This section shows how to search a set of 11 crystals that contain niobium for a longitudinal speed of sound of 6.6 km/s, within 0.1 km/s. The longitudinal speed of sound of each candidate is calculated in turn with PET-OMat-S in UPET. Earlier calculations have already given the volume per atom of every candidate. These values are collected in the following table.

```
candidate,volume per atom (Å³)
Nb3V3Fe2 (R3m),14.361
Nb5W3 (Cmm2),17.413
TaNbRe2 (C2/m),16.457
Nb5CN4 (I4/m),11.172
Nb3V3CoRh (R3),15.046
ZrNb6N7 (R-3m),11.215
Nb4AlN5 (C2/m),10.544
Hf2NbC3 (Immm),12.111
TaNbWC3 (I4mm),11.053
Ta2NbCrP4 (Pmm2),15.188
TiNb2CN2 (Amm2),10.904
```

Within crystals that contain niobium, earlier results show that the longitudinal speed of sound is mostly lower when the volume per atom is larger. This observation guides the choice that follows.

For the first run we choose Nb5W3, and obtain 4.7 km/s.

Since the value is too low, the next candidate should have a smaller volume per atom. We take Nb3V3Fe2 (14.361 Å³) and find 5.8 km/s.

Assuming a straight line through the two most recent points, the target should correspond to a volume per atom of about 12.141 Å³. We therefore calculate Hf2NbC3, whose volume per atom of 12.111 Å³ is closest, and obtain 6.6 km/s.

Since the value lies within the tolerance, this is the crystal we set out to find. In total the search required three runs.